We have 13 crystals of four elements and want one whose maximum zone-centre phonon frequency without LO shift is 668.9 cm⁻¹, plus or minus 20.0 cm⁻¹. One candidate at a time, we calculate it with SevenNet-l3i5 in SevenNet. The table below lists the volume per atom for every candidate, taken from earlier calculations.

| candidate | structure | volume per atom (Å³) |
|---|---|---|
| CaHfAl2O6 | I-42m | 9.91 |
| GdFeCoGe2 | I-4m2 | 16.22 |
| Fe3NiPtRu | P4mm | 12.71 |
| CrRuCN | P6_3mc | 9.67 |
| Cu3Si2GeP6 | C2 | 18.35 |
| AlGaIn2Sb4 | P-4m2 | 33.15 |
| LaSc2AlO6 | P3m1 | 11.88 |
| Ti4Cr2AlSn | R-3m | 15.85 |
| Hf3Mo3Si2C4 | P-3m1 | 13.24 |
| NaNb4O5F | P4/mmm | 13.45 |
| Cr6RhRuN2 | P4/mmm | 11.12 |
| SrHfPb2O6 | Fm-3m | 17.09 |
| KRu2BiO6 | Imm2 | 12.54 |

Earlier results for crystals of four elements show that those with a larger volume per atom mostly have a lower maximum zone-centre phonon frequency without LO shift. That gives us a way to choose the next candidate.

For the first run we take Hf3Mo3Si2C4 and get 619.0 cm⁻¹.

The result is below the target, so we pick a crystal with a smaller volume per atom, namely LaSc2AlO6 at 11.88 Å³, and get 573.6 cm⁻¹.

Against what the rule of thumb suggests, LaSc2AlO6 takes us further from the target, which shows the volume per atom isn't the whole story. We're under the target, so the next candidate should have a smaller volume per atom. CrRuCN has 9.67 Å³, and it comes out at 673.1 cm⁻¹.

So this crystal is the match, and the search ends after three runs.